## Target lattice parameter c of MgZn3O4 (P3m1) reached through the share of Mg replaced by Sn

At which share of Mg replaced by Sn does the lattice parameter c of MgZn3O4 (P3m1) come to 10.974 Å, within 0.050 Å? This is determined with PBEsol in VASP. No settings other than 0, 33.3, 66.7 and 100 % were considered in the runs.

A first run at 0 % gives 10.364 Å. The first run was made at the extreme setting and gave a value that is too low, so only settings on one side remain. The next run, at 66.7 %, gives 10.973 Å. With this, the tolerance is satisfied. In total, two runs were made.